**Dependence of the band gap of GaAlN2 (P3m1) on biaxial strain in the (0001) plane**

Using PW91 in GPAW, we search for the biaxial strain in the (0001) plane at which GaAlN2 (P3m1) has a band gap of 2.50 eV, to within 0.01 eV. Calculations are available only at -1.5, -0.75, 0, +0.75 and +1.5 %.

The first run, at 0 %, gives 2.64 eV. Since the result exceeds the target and the direction of change is not yet known, a second run follows at +0.75 %, yielding 2.60 eV. The direction was correct but the step too small. The run at +1.5 %, beyond the last one, yields 2.50 eV. This result lies within the tolerance, which ends the search after three runs.